Wanted is the pressure at which the change in volume per atom of AlGaIn6N8 (Pm) comes to −3.7 %, give or take 0.4 %. The answer comes from calculations with PBE in SIESTA 5.4.2. Results can be obtained at 3, 6, 9 and 12 GPa only.

The first run, at 12 GPa, gives −7.9 %. The first run used an end setting. Its result is too low. So the remaining candidates all lie on one side. The run at 9 GPa comes next. It yields −6.2 %. The step helped but did not reach the target. A further step to 6 GPa gives −4.4 %. That moved toward the target but stopped short. A run further on, at 3 GPa, gives −2.3 %. The target −3.7 % is bracketed by two neighbouring settings, 3 GPa and 6 GPa. Both results lie outside the tolerance. So no setting is found. The closest is 6 GPa, which gives −4.4 %. Linear interpolation suggests about 5.0 GPa.